# SiC (zinc blende): setting the transverse strain by strain along [110] under uniaxial stress

Target: a transverse strain of -0.233 % for SiC (zinc blende), within 0.030 %. The setting varied is strain along [110] under uniaxial stress, and each run uses PBEsol in GPAW 26.7.0. Only the following settings can be calculated: -2, -1, +1 and +2 %.

Starting at -1 % gives 0.158 %.

Because a crystal that is stretched in one direction usually shrinks across it, a value that is too high points towards +1 %. That setting yields -0.162 %.

Not yet far enough, so the search continues to +2 %, which gives -0.326 %.

The search ends without a match. The target of -0.233 % falls between the results for neighbouring settings +1 % and +2 %, yet both miss the tolerance. +1 % comes closest, with -0.162 %, and linear interpolation puts the target near +1.4 %.